## Which strain along [010] under uniaxial stress gives ZrNiPt2Ge4 (Pm) the wanted volume per atom

I looked for the strain along [010] under uniaxial stress that brings the volume per atom of ZrNiPt2Ge4 (Pm) to 17.35 Å³, within 0.01 Å³, using PBE in CP2K and trying one setting after another. The settings open to us are -2, -1, 0, +1 and +2 %, and no other values can be run.

The first run, at 0 %, gave 17.29 Å³. The value so far was too low, and since stretching a crystal usually gives it more volume, the next setting had to lie on the side that corrects this. I chose +2 %, which gave 17.41 Å³. The last two runs, joined by a straight line, point to about +1.0 %. I ran the nearest setting available, +1 %, which came out at 17.34 Å³. Since this lies within the tolerance, the search was complete after three runs.